For KNa3Ga6 (I4mm), the biaxial strain in the (001) plane was sought at which the mean nearest-neighbour distance equalled 2.7627 Å to within 0.0030 Å. All runs used PET-MAD-S 1.6 in UPET. The calculations could be set up at -3, -1.5, 0, +1.5 and +3 % and at no other settings.

At 0 %, the initial run yielded 2.7807 Å. The last result was too high. The next setting, -3 %, was chosen on the side indicated by the fact that stretching a crystal usually moves its atoms apart. It gave 2.7475 Å. By linear estimate from the two latest runs, the target lay near -1.6 %. The next run used -1.5 % and gave 2.7637 Å. This satisfied the target value, 2.7627 Å, within the tolerance. The search was stopped after three runs.